Selecting from crystals of 5 elements by formation energy

The task is to find, among 11 crystals of 5 elements, one whose formation energy is -2.96 eV/atom within 0.10 eV/atom. Calculations use SevenNet-l3i5 in SevenNet 0.13.0, one crystal at a time. The table gives the known mean atomic mass for every candidate.

```
candidate	mean atomic mass (u)
HfTiAlCuO6 (R3)	41.3
BaSr2HfTi2O9 (P-3m1)	48.7
YSc3AlInAs6 (Pmm2)	67.9
AlGaIn3As3N2 (Cm)	69.4
SrLi2TaNbO7 (Cmmm)	40.6
NbAlSiGeO8 (I-4m2)	29.0
LaScAlBiO6 (I-4)	51.6
Ba3ZrSnPbO9 (Amm2)	64.9
SrZrTiPbO6 (Pm)	53.0
TaCr2MoCN3 (P3m1)	54.4
AlGaIn3P3N2 (Cm)	56.2
```

Earlier results for crystals of 5 elements show that those with a higher mean atomic mass mostly have a higher formation energy. This guides the choice here.

1. The search starts with YSc3AlInAs6, which gives -0.90 eV/atom.
2. Above the target. A lower mean atomic mass is tried with LaScAlBiO6 (51.6 u), which gives -2.77 eV/atom.
3. Joining the last two results by a straight line points to a mean atomic mass of about 49.9 u. Among the rest, BaSr2HfTi2O9, at 48.7 u, is closest. Its result is -3.20 eV/atom.

No match found. The expected mean atomic mass runs from 48.7 u to 51.6 u, based on the results so far and the search rule. No untried candidate lies in this interval. The nearest result was that of LaScAlBiO6, at -2.77 eV/atom.